Finding the pressure at which the mean nearest-neighbour distance of Y2BrNF2 (P-6m2) is 2.3411 Å, within 0.0010 Å, took several LDA calculations in Quantum ESPRESSO, which I describe below. Bear in mind that the calculations can be set up at 0, 1.5, 3 and 4.5 GPa and at no other settings.

At 0 GPa, the first calculation came out at 2.3506 Å. Since the value was too high and pressure usually brings the atoms closer together, the sensible next step was 1.5 GPa. It gave 2.3405 Å. Since this lies within the tolerance, the search was complete after two runs. Interpolating between the runs, exactly 2.3411 Å would be reached at about 1.41 GPa.